The question was at which biaxial strain in the (0001) plane the strain normal to the plane of VAlC2 (P3m1) would be −0.543 %, with a tolerance of 0.100 %. It was answered by runs with PBEsol in VASP 6.6.1. Calculations could be carried out only at -2, -1, +1 and +2 %.

The first run, at −2 %, gave 1.223 %. The result up to this point was too high. Because a crystal that is stretched in a plane usually gets thinner across it, the setting was changed to −1 %. This gave 0.591 %. The straight line through the two most recent results crossed the target near +0.8 %. At +1 %, the nearest available setting, the result was −0.564 %. With this value inside the tolerance, the search was complete after three runs.